Volume per atom of HfNb2Pb3O9 (Cmmm) as a function of biaxial strain in the (001) plane

The question addressed here is which biaxial strain in the (001) plane gives HfNb2Pb3O9 (Cmmm) a volume per atom of 13.857 Å³, with a tolerance of 0.020 Å³. The answer is obtained from PET-OMat-S calculations in UPET 0.3.1. Runs can be carried out at -1, -0.5, 0, +0.5 and +1 % only.

At +1 %, the starting point, the calculation returns 14.246 Å³. The present value is too high. As stretching a crystal usually gives it more volume, the appropriate next setting is +0.5 %. The calculation at this setting gives 14.148 Å³. From the last two points, a linear estimate puts the target at roughly −0.98 %. Using −1 %, the nearest available setting, the calculation gives 13.862 Å³. This is sufficiently close to 13.857 Å³, and the search concludes at this point.